# Reaching a target minimum direct gap for ZnO (wurtzite) by adjusting the thickness of a film with (10-10) faces

We want the minimum direct gap of ZnO (wurtzite) to equal 0.81 eV, within 0.03 eV. The setting we vary is the thickness of a film with (10-10) faces. Each run is an LDA calculation in CP2K. The crystal structures were relaxed before these calculations. This was done with another method, PBE. Keep in mind that only a few settings are available. They are 5.7, 8.5, 11.4 and 14.2 Å.

At 5.7 Å, the first calculation yields 1.34 eV. The first run sat at one end of the range of settings, and its result came out too high. That leaves settings on one side only. The next run, at 8.5 Å, gives 1.02 eV.

We moved in the right direction, but not far enough. The next run is further on, at 11.4 Å. It gives 0.88 eV. We are getting closer. To reach the target, we go further, to 14.2 Å. This yields 0.81 eV. This value lies within the tolerance. The search ends after four runs.